Using PET-MAD-S 1.6 in UPET 0.3.1, we search for the pressure that brings the maximum zone-centre phonon frequency without LO shift of SrPd2As2 (I4/mmm) to 238.05 cm⁻¹, accepting any result within 5.00 cm⁻¹. The calculations can be done at 0, 2, 4 and 8 GPa and at no other settings.

Our first calculation was done at 8 GPa. It gives 249.09 cm⁻¹. The first run already used the setting at the end of the range, and its value came out too high. Only settings on one side remain, so the next run used 4 GPa, which gave 222.93 cm⁻¹. We stopped here with no setting inside the tolerance. The results for 4 GPa and 8 GPa, two neighbouring settings, lie on either side of 238.05 cm⁻¹. The closest is 8 GPa with 249.09 cm⁻¹, and a straight line between the two points reaches the target near 6.3 GPa.